To find where the density of Ga3As2P (Imm2) comes to 4.793 g/cm³, within 0.080 g/cm³, we vary the share of Ga replaced by Al and calculate each setting with PET-OMat-S in UPET. We can compute the crystal only at 0, 16.7, 66.7, 83.3 and 100 %.

Starting at 100 %, we get 3.205 g/cm³. The search starts at an extreme setting, and the value there is too low. That leaves only one direction to go. Setting 66.7 % comes next and yields 3.720 g/cm³. That step helped but fell short, and the next run goes further, to 16.7 %, yielding 4.486 g/cm³. Still short of the target, we push on to 0 %, which returns 4.737 g/cm³. This result lies close enough to the target of 4.793 g/cm³, and the search ends after four runs.